The question is which biaxial strain in the (001) plane gives TbRhSi3 (I4mm) a strain normal to the plane of -1.249 %, within a tolerance of 0.100 %. Each step is a calculation with PBE, carried out in VASP. Because runs can only be performed at -1.5, -0.75, +0.75 and +1.5 %, the question comes down to choosing among these settings.

To begin with, a run at +0.75 % gives -0.630 %. It is known that a crystal that is stretched in a plane usually gets thinner across it. Since the value found so far is too high, the search shifts accordingly to +1.5 %, where the result is -1.248 %. The result sits close enough to the target to count as a hit, and the search finishes after two runs.